For NaNO3 (R-3c), we look for the biaxial strain in the (0001) plane at which the volume per atom equals 13.005 Å³ within a tolerance of 0.020 Å³. The answer is found by running PBE calculations in VASP 6.6.1 at several settings. Calculations in this data set can be run only at -3, -2, -1 and 0 %, and no intermediate settings are available.

A first calculation at 0 % returns 13.111 Å³.

The result up to here was too high. Given that stretching a crystal usually gives it more volume, the appropriate next setting was −2 %, and it gave 12.884 Å³.

A straight line through the last two runs reaches the target at about −0.9 %. The nearest available setting is −1 %, and the run there gives 12.995 Å³.

As this lies within the tolerance of the target, the search ended at this point.

For reference, the following table gives each of these runs in the sequence in which they were performed.

| strain (%) | volume per atom (Å³) |
|---|---|
| 0 | 13.111 |
| −2 | 12.884 |
| −1 | 12.995 |